Which of the crystals that contain arsenic has the wanted longitudinal speed of sound

PBE+D4 calculations in CP2K are run one candidate at a time to find which of 15 crystals that contain arsenic has a longitudinal speed of sound of 3.934 km/s, within 0.100 km/s. Below, the known mean atomic mass is given for each candidate.

```
candidate	structure	mean atomic mass (u)
Al3SbAsP	Cm	51.43
Al3SbAs2	I-4m2	58.76
In4SbAsP2	P-4m2	89.74
Al3InSb2As2	Amm2	73.64
AlBBiAs	P3m1	80.42
Al2SbAs	P3m1	62.66
Al3AsP2	Imm2	36.30
Al2AsP	R3m	39.96
In3AsP2	I-4m2	80.22
In3AsP2	Imm2	80.22
Al3AsP2	I-4m2	36.30
InAs	Immm	94.87
AlIn2AsP2	P3m1	65.58
Al3BSb2As2	Amm2	60.64
In3SbAsP	Cm	95.35
```

Earlier results for crystals that contain arsenic show that those with a higher mean atomic mass mostly have a lower longitudinal speed of sound, and this guides the choice.

1. Starting with Al3BSb2As2, the longitudinal speed of sound comes out as 5.327 km/s.
2. In4SbAsP2 follows, as its mean atomic mass of 89.74 u is higher and the last result was too high. The result is 4.133 km/s.
3. Using a straight line through the last two results, the target mean atomic mass is about 94.59 u. Among the remaining candidates InAs is closest, at 94.87 u, and yields 3.945 km/s.

That value lies within the tolerance, and the search among crystals ends here after three runs.